At which pressure does the lattice parameter c of CuPt3 (Pmmm) come to 5.4498 Å, within a tolerance of 0.0030 Å? To answer this, a series of PBE calculations was run in CP2K. Calculations are available only at 0, 2.5, 5, 7.5 and 10 GPa, so the answer can be given only in terms of these settings.

The search begins at 0 GPa, where the calculation yields 5.4967 Å. It is established that pressure usually shortens the lattice parameters. As the value found up to this point is too high, the search continued at 2.5 GPa, where the calculation gave 5.4800 Å.

The last two runs, joined by a straight line, suggest that the target lies at about 7.0 GPa. The next run therefore uses 7.5 GPa, the nearest setting available, and gives 5.4494 Å. The result is thus within the tolerance, which concludes the search after three runs.